# Selection of films that contain tin by ionisation energy

The question addressed here is which of 8 films that contain tin has an ionisation energy of 7.347 eV, within 0.060 eV. The ionisation energy is calculated for one candidate at a time with PBEsol in GPAW 26.7.0.

The table below lists the mean nearest-neighbour distance of every candidate, taken from earlier calculations.

| candidate | crystal structure | film | mean nearest-neighbour distance (Å) |
|---|---|---|---|
| CdGeSnO4(010) | – | 10 Å, Ge at the surface | 2.066 |
| Ge2SnTe3(010) | Cm | 6.4 Å | 2.722 |
| SnO2(0001) | P3_121 | 10.4 Å | 1.939 |
| CdSnAs2(110) | I-42d | 8.7 Å | 2.594 |
| TiSnSe4(110) | Imma | 10.4 Å | 2.511 |
| Sn2PbSe2S(10-10) | P-3m1 | 7.3 Å | 2.735 |
| GeSnTeSe(010) | Cm | 8.4 Å | 2.697 |
| BaSnS2(010) | – | 12 Å, Ba at the surface | 2.684 |

Prior results for films that contain tin suggest that the ionisation energy is mostly lower where the mean nearest-neighbour distance is larger, and the search makes use of this relation.

The initial candidate, CdSnAs2(110), gives a value of 4.939 eV. Because this value is below the target, the next calculation concerns SnO2(0001), whose mean nearest-neighbour distance is smaller, at 1.939 Å. It returns 7.381 eV. This crystal is therefore the one sought, and the search concludes.